**Which of the crystals that contain oxygen has the required mean nearest-neighbour distance**

Among 9 crystals that contain oxygen, we want the one whose mean nearest-neighbour distance lies within 0.01 Å of 2.12 Å. We calculate the mean nearest-neighbour distance for one candidate at a time with SevenNet-0, using SevenNet.

For each candidate the mean atomic mass is known in advance. The values are as follows.

```
candidate    structure  mean atomic mass (u)
Ba2ZrHfS3O3       Cmmm                  68.9
Sr2ZrHfO6         Amm2                  54.1
Nb2IrRuO8         Cmmm                  50.6
CaMg2CdO4           Cm                  33.1
TiRuPb2O6        Fm-3m                  65.9
TiIn3O6             R3                  48.8
Rb2Sn2O3          R-3m                  65.2
Sr2ZrHfO6         C2/m                  54.1
La3AlO6            R-3                  54.0
```

Earlier results for crystals that contain oxygen show that those with a higher mean atomic mass mostly have a larger mean nearest-neighbour distance. We use this to guide the choice of the next candidate.

Run 1: Sr2ZrHfO6 (C2/m), giving 2.18 Å. Since the value is too high, the next choice is TiIn3O6, whose mean atomic mass of 48.8 u is lower. It yields 2.08 Å. The last two results, joined by a straight line, indicate a mean atomic mass of about 50.9 u. The next candidate is therefore Nb2IrRuO8, whose mean atomic mass of 50.6 u is closest, and the calculation gives 2.03 Å. With Nb2IrRuO8, the value moved further from the target, which the rule of thumb did not predict. Mean atomic mass alone is not enough, so we keep searching. Since the value is too low, the next choice is La3AlO6, whose mean atomic mass of 54.0 u is higher. It yields 2.12 Å. That result is within the tolerance, so this crystal is the one sought.